How to tune the mean nearest-neighbour distance of Ge2P2Te (single layer) through the biaxial strain in its plane

Here we search for the biaxial strain in its plane that gives Ge2P2Te (single layer) a mean nearest-neighbour distance of 2.4710 Å, to within 0.0020 Å. The calculations are done with MACE-MPA-0, using MACE. Before we look for an answer, keep in mind that calculations can only be run at a fixed set of settings, namely -2.4, -1.2, 0, +1.2 and +2.4 %.

We begin at 0 %. This first run gives 2.4613 Å. Let us use what we know from physics. The current value is too low, and stretching a crystal usually moves its atoms apart. That points us toward +2.4 %, and the calculation gives 2.4813 Å. The last two runs define a straight line, and that line reaches the target near +1.2 %. The closest setting on offer is +1.2 %. It gives 2.4713 Å. This is close enough to the target of 2.4710 Å, so the search ends after three runs.